The question is simple: for which pressure does the minimum direct gap of In2Ge2O7 (Fd-3m) come to 4.000 eV, within a margin of 0.010 eV? Calculations with PBE0@PBE in GPAW 26.7.0 supply the answer. The structures used here come from an earlier relaxation with PBEsol, a different method from the one used for the values. The choice is limited, as the calculations can be carried out only at 0, 1.5, 3 and 4.5 GPa.

A first calculation at 3 GPa comes out at 3.925 eV. This is below the target, but one run alone cannot say in which direction to move. A second run at 0 GPa gives 3.783 eV. If the last two results are joined by a straight line, the target lies at about 4.6 GPa. The nearest setting available, 4.5 GPa, gives 3.994 eV. That lies within the tolerance, and no further runs are needed.